# Matching a wanted band gap within crystals that contain cadmium

Here the goal is a band gap of 1.28 eV, to within 0.05 eV, among 9 crystals that contain cadmium. I did the calculations one by one with PBEsol in VASP. Here is the mean nearest-neighbour distance for each candidate, taken from earlier calculations:

| candidate | mean nearest-neighbour distance (Å) |
|---|---|
| MgCd3Se2S2 (Cmm2) | 2.5153 |
| KCdI3 (cubic perovskite) | 3.1755 |
| Cd2Sn3O8 (C2/m) | 2.0893 |
| CdGe2SnO7 (C2) | 1.8213 |
| Cd3PbSe4 (R3m) | 2.6721 |
| CdZnS2 (R3m) | 2.3712 |
| Cd3HgTeSeS2 (Amm2) | 2.5882 |
| Cd5HgTe5Se (Cm) | 2.7558 |
| Cd6TeSe4S (Cm) | 2.6153 |

Among crystals that contain cadmium, a larger mean nearest-neighbour distance has mostly gone with a smaller band gap in earlier results. I relied on that when picking candidates. The first candidate is MgCd3Se2S2, and its band gap comes out as 1.18 eV. To bring the value up, CdZnS2 is chosen for its smaller mean nearest-neighbour distance (2.3712 Å). Result: 1.27 eV. So this crystal is the answer, after two runs.